Screening of sodium-doped crystals for a target change in volume per atom

A change in volume per atom of 1.76 %, within 0.08 %, is the target for a search among 9 sodium-doped crystals. The calculations use PET-OMat-S in UPET, one candidate after another. The following table lists the distance to the site's neighbours for every candidate, taken from earlier calculations.

| candidate | crystal structure | defect | mean distance to neighbours (Å) |
|---|---|---|---|
| Zr2HfN3 | Pmmn | Na-doped, cell of 24 atoms | 2.3598 |
| Zr2V3Fe | R-3m | Na-doped, cell of 24 atoms | 3.0740 |
| SnPb3Se4 | R-3m | Na-doped, cell of 32 atoms | 3.0813 |
| LiInTe2 | I-42d | Na-doped, cell of 32 atoms | 2.9974 |
| Mg2ZnCdO4 | P4/mmm | Na-doped, cell of 32 atoms | 2.3794 |
| Li2TaNbO6 | R3 | Na-doped, cell of 40 atoms | 2.3411 |
| CaCdF4 | P4/mmm | Na-doped, cell of 24 atoms | 2.4715 |
| CsKPtBr3Cl3 | R3m | Na-doped, cell of 36 atoms | 3.8212 |
| GaSb | zinc blende | Na-doped, cell of 32 atoms | 2.8766 |

Earlier results for sodium-doped crystals show that those with a larger distance to the site's neighbours mostly have a smaller change in volume per atom. This guides the choice among the candidates. The calculation for Na-doped CaCdF4 comes first and yields 0.27 %. Since the value lies below the target, Na-doped Li2TaNbO6 is chosen next for its smaller distance to the site's neighbours of 2.3411 Å. It yields 2.16 %. A straight line through the last two results puts the target at a distance to the site's neighbours of about 2.3687 Å. Of the crystals left, Na-doped Zr2HfN3 comes nearest (2.3598 Å) and gives 0.40 %. No untried candidate has a distance to the site's neighbours between 2.3411 Å and 2.3598 Å, the range in which the results and the search rule place the wanted crystal. The search therefore stops without a find. Of the crystals computed, Na-doped Li2TaNbO6 came closest, at 2.16 %.